# Determination of the strain along [0001] under uniaxial stress yielding a specified maximum atomic spin moment for MnB2 (P6/mmm)

The question is at which strain along [0001] under uniaxial stress the maximum atomic spin moment of MnB2 (P6/mmm) comes to 3.23 μB, within 0.01 μB. It was answered by calculations with HSE06 using the unnamed plane-wave code. The crystal structures had previously been relaxed with PBEsol. Results can be obtained at -1.2, 0, +1.2 and +2.4 %, and at no other settings.

The search was begun at 0 %, where 3.26 μB was obtained. As the value was too high and the direction of change was not yet known, a second run was made at +2.4 %. It gave 3.33 μB.

A linear estimate from the last two runs places the target near -1.0 %. The run was made at -1.2 %, the closest setting available, and gave 3.23 μB. As this falls within the tolerance, no further settings were examined.

All runs are summarized below in chronological order.

```
strain (%)  max. spin moment of an atom (μB)
0                                       3.26
2.4                                     3.33
-1.2                                    3.23
```